Which of 11 crystals that contain tin reaches a band gap of 2.311 eV, within 0.100 eV? We compute candidates one by one using AM05 in VASP. Below, the table gives each candidate with its mean nearest-neighbour distance from earlier calculations.

```
candidate                  mean nearest-neighbour distance (Å)
ZrHfSn2O8 (Pmm2)                                          1.98
SnS (Pnma)                                                2.63
TaGeSnC (Pmm2)                                            2.24
SiGe4Sn3 (P-43m)                                          2.53
CdSnO3 (Pnma)                                             2.11
TiSn (NiAs type)                                          2.78
Si3SnO8 (Pmmm)                                            1.81
CsSnI3 (cubic perovskite)                                 3.37
Zr3Mn3Sn2 (P-6m2)                                         2.94
MoSn2 (P6_222)                                            2.88
TiSnO4 (I-4m2)                                            1.99
```

Among crystals that contain tin, a larger mean nearest-neighbour distance mostly goes with a smaller band gap, according to earlier results. The search uses this to pick candidates.

We begin the search at CdSnO3, which yields 0.880 eV. Too low. We pick Si3SnO8 with a smaller mean nearest-neighbour distance of 1.81 Å and obtain 3.076 eV. Linear estimate: a mean nearest-neighbour distance of about 1.91 Å. Nearest remaining candidate: ZrHfSn2O8 (1.98 Å). Result: 2.953 eV. Since the value is too high, we try TiSnO4, which has a larger mean nearest-neighbour distance (1.99 Å). Result: 2.344 eV. That settles it. This crystal is the one sought, found after four runs.